The search here runs through 11 crystals that contain aluminium, looking for an effective electron mass of 1.61 mₑ within 0.04 mₑ. Each candidate is calculated in turn with PBEsol, using VASP 6.6.1.

As a starting point, here is the band gap of each candidate from earlier calculations.

| candidate | structure | band gap (eV) |
|---|---|---|
| AlGaInSb3 | Cc | 0.34 |
| CaAlPO | P6_3mc | 2.24 |
| Al5In3O12 | P1 | 2.86 |
| La2AlBO6 | P4/mmm | 2.90 |
| AlIn2As3 | Cc | 0.34 |
| AlIn3Cd2O8 | R-3m | 1.15 |
| Li4Al3GaC4 | P-43m | 0.96 |
| CsAlSe2 | Fd-3m | 0.56 |
| Al2PbB2O7 | R32 | 4.42 |
| Al3GaIn2N6 | P3m1 | 0.74 |
| ScTaVAlO8 | I-4 | 1.99 |

Guided by earlier results for crystals that contain aluminium, the search relies on the finding that those with a larger band gap mostly show a larger effective electron mass.

First up is CaAlPO, with a result of 0.34 mₑ. Below the target, then. Next in line is Al2PbB2O7, chosen for its larger band gap of 4.42 eV, and it gives 1.61 mₑ. This crystal fits, and the search ends here.